This search looks for the biaxial strain in the (100) plane at which the in-plane stress of FeSe2 (Pnnm) equals 6.68 GPa, with a tolerance of 0.70 GPa. The calculations are done with PBEsol in VASP. Results can be obtained at -2.4, -1.2, +1.2 and +2.4 %, but not at intermediate settings.

At −2.4 %, the starting point, the result is −7.80 GPa. It is established that more stretching needs more tensile stress. With the value so far too low, the search continues at −1.2 %. The result is −3.74 GPa. By a linear estimate from the two most recent runs, the target lies at about +1.9 %. At +2.4 %, the nearest available setting, the result is 6.51 GPa. This is within the tolerance, and the search ends.